## Search among crystals of space group Fm-3m for a given shear modulus

Which of 11 crystals of space group Fm-3m comes to a shear modulus of 91.0 GPa, within 4.0 GPa? Calculations with PBE in CP2K 2026.2, made one candidate at a time, answer this. For each candidate, the formation energy was already available from earlier calculations. These values are as follows.

```
candidate  formation energy (eV/atom)
Ba6SnPbO2                      −1.392
Ca6Ge2SO                       −1.227
Mg7Ta                           0.192
Rb2WCl6                        −1.432
K2TaNbO6                       −2.618
SrCaSn2O6                      −2.000
Ca6SnPbO2                      −1.571
Sr6SnPbO2                      −1.457
Rb2SeBr6                       −1.102
Sr2ZrTiO6                      −3.205
Sr2TiSnO6                      −2.595
```

Among crystals of space group Fm-3m, a higher formation energy has mostly gone with a lower shear modulus in earlier results. This guided the choice of candidates. I began with Ba6SnPbO2, which gave 25.2 GPa. With the result too low, a lower formation energy was called for, and Sr2ZrTiO6 (−3.205 eV/atom) came next, giving 95.7 GPa. To bring the value down, I chose K2TaNbO6, whose formation energy is higher at −2.618 eV/atom. Its result was 119.6 GPa. With K2TaNbO6, the value moved away from the target instead of toward it, so the formation energy cannot be the only factor. With the result too high, a higher formation energy was called for, and SrCaSn2O6 (−2.000 eV/atom) came next, giving 82.9 GPa. To bring the value up, I chose Sr2TiSnO6, whose formation energy is lower at −2.595 eV/atom. Its result was 91.9 GPa. That places the crystal within the tolerance, and the search among the candidates ended there.